Using VASP at the PBE level, I search 10 crystals that contain zinc for a volume per atom of 16.165 Å³, with a tolerance of 0.600 Å³, calculating one candidate at a time.

The mean atomic mass is already known for every candidate and is listed below.

| candidate | structure | mean atomic mass (u) |
|---|---|---|
| Zn5Te3Se2 | C2/m | 86.76 |
| Mg3ZnN | Pm-3m | 30.46 |
| Zn3P2O8 | C2/c | 29.70 |
| Zn3Cu5Au4 | P321 | 108.48 |
| BaNaZn2Ge2 | P-6m2 | 72.72 |
| ZnPb2Te3 | I4/mmm | 143.76 |
| Y2Zn17 | R-3m | 67.86 |
| Zn4Te2SeS | P4mm | 78.47 |
| Zn2Hg2Te2SeS | Pm | 112.27 |
| Zn6Hg4Te5Se4S | Pm | 109.03 |

For crystals that contain zinc, earlier results indicate that the volume per atom is mostly larger where the mean atomic mass is higher. This guides my choice.

A first calculation for Zn4Te2SeS yields 22.486 Å³. The value lies above the target, so I select Mg3ZnN, with a lower mean atomic mass of 30.46 u. I find 15.777 Å³. This crystal matches the target of 16.165 Å³ within the tolerance, so it is the one I was looking for. The search took two runs.